We ask at which pressure the minimum direct gap of Cd2TeSe (P3m1) reaches 0.39 eV, within 0.01 eV, and answer with PBEsol calculations in SIESTA. Runs are available at 0, 2, 4 and 8 GPa and at no other setting.

The first run, at 0 GPa, gives 0.25 eV. With the first run at an end setting already too low, the search continues in the one direction left open. It tries 4 GPa and obtains 0.39 eV. That meets the target of 0.39 eV within the tolerance, and the search stops after two runs.